Worked exercise: using MACE-MPA-0 in MACE, determine the strain along [001] under uniaxial stress for which the density of TaNb3Bi2As2 (Pmm2) equals 10.41 g/cm³ to within 0.01 g/cm³. The calculations can be carried out only at the following settings: 0, +1.5, +3 and +4.5 %.

Starting at 0 %, the result is 10.50 g/cm³.

As the current value is too high and stretching a crystal usually lowers its density, the search moves to +1.5 %. This gives 10.45 g/cm³.

Drawing a straight line through the two most recent results, we expect the target near +2.7 %. We therefore run at +3 %, the closest setting to hand, and obtain 10.40 g/cm³.

This is within the tolerance, so the search stops here.